**Screening crystals of space group Pbam that contain oxygen for a chosen lattice parameter a**

Our task is to find, among 10 crystals of space group Pbam that contain oxygen, a crystal with a lattice parameter a of 5.687 Å, within 0.030 Å. Each candidate is calculated in turn with PBEsol, using VASP.

To steer the search we use the mean atomic mass, which is already known for every candidate, as shown in the table below.

| candidate | mean atomic mass (u) |
|---|---|
| Cd2PbO4 | 70.9 |
| Nb2O5 | 38.0 |
| Ca2SnO4 | 37.6 |
| Mg2SnO4 | 33.0 |
| Cu2SnO4 | 44.3 |
| Ta2O5 | 63.1 |
| V2O5 | 26.0 |
| Zn2SnO4 | 44.8 |
| Mg2SiO4 | 20.1 |
| Cd2SiO4 | 45.3 |

Among crystals of space group Pbam that contain oxygen, a higher mean atomic mass has mostly gone together with a larger lattice parameter a in earlier results. We use this trend to decide which candidate to try next.

The search opens with Nb2O5, whose calculated lattice parameter a is 5.653 Å.

To raise the result, a candidate with a higher mean atomic mass is selected: Cu2SnO4 (44.3 u), giving 4.981 Å.

Against the rule of thumb, the result for Cu2SnO4 moved away from the target, so the mean atomic mass alone does not settle the matter. We proceed with the next step. As the last result is too low, we pick Cd2PbO4, whose mean atomic mass of 70.9 u is higher, and find 5.689 Å.

Since this is within the tolerance of the target, this crystal is the one we were looking for.